### Adjusting the biaxial strain in the (001) plane to set the volume per atom of GaIn3P4 (P-43m)

Calculations with PET-OMat-S in UPET were made to find at which biaxial strain in the (001) plane the volume per atom of GaIn3P4 (P-43m) would come to 24.17 Å³, with a tolerance of 0.04 Å³. Only the settings -3, -2, -1 and 0 % were open to calculation.

Starting at 0 %, the calculation gave 24.96 Å³. The value obtained so far was too high. Since stretching a crystal usually gives it more volume, the next run used −1 %, which gave 24.72 Å³. By a linear estimate through the last two points, the target lay at about −3.3 %. At −3 %, the nearest setting that could be used, the result was 24.19 Å³. Since the value was within the tolerance, the search concluded, having required three runs in all.